Looking through films that contain tellurium for a given ionisation energy

Among 13 films that contain tellurium, which one reaches an ionisation energy of 5.58 eV within 0.04 eV? The ionisation energy is calculated for a single candidate at a time, using PBE in the unnamed plane-wave code.

The table below gives the mean nearest-neighbour distance for each candidate, as obtained in earlier calculations.

\begin{tabular}{lrrr}
\hline
candidate & crystal structure & film & mean nearest-neighbour distance (Å) \\
\hline
Zn3Cd3TeSe3S2(10-10) & P31m & 18.9 Å & 2.46 \\
PtTeSe(11-20) & P3m1 & 3.9 Å & 2.52 \\
Hg5Te2S3(11-20) & R3m & 4.4 Å & 2.54 \\
GeSnTeSe(11-20) & R3m & 19.1 Å & 2.76 \\
Cd2TeSe(11-20) & R3m & 6.8 Å & 2.68 \\
PdTe2(001) & Pa-3 & 6.8 Å & 2.72 \\
Sb2As2Te3S3(010) & C2/m & 8.0 Å & 2.48 \\
Sn4PbTe2S3(11-20) & R3m & 6.5 Å & 2.70 \\
CdHgTeS(11-20) & R3m & 6.7 Å & 2.60 \\
Cd2Hg3Te3Se2(010) & Cm & 4.6 Å & 2.68 \\
Cd2Hg2Te3Se(11-20) & R3m & 6.9 Å & 2.75 \\
Fe2TeO6(001) & P4\_2/mnm & 9.0 Å & 1.89 \\
Hg3TeS2(11-20) & P3m1 & 8.8 Å & 2.56 \\
\hline
\end{tabular}

To choose the next candidate, we rely on a trend seen in earlier results for films that contain tellurium: a larger mean nearest-neighbour distance mostly comes with a lower ionisation energy.

1. The first candidate is Sn4PbTe2S3(11-20), and its ionisation energy comes out as 4.40 eV.
2. Since this falls short, the next candidate should have a smaller mean nearest-neighbour distance. We take Fe2TeO6(001), with 1.89 Å, and get 5.57 eV.

This is the crystal we were looking for, and the search ends here.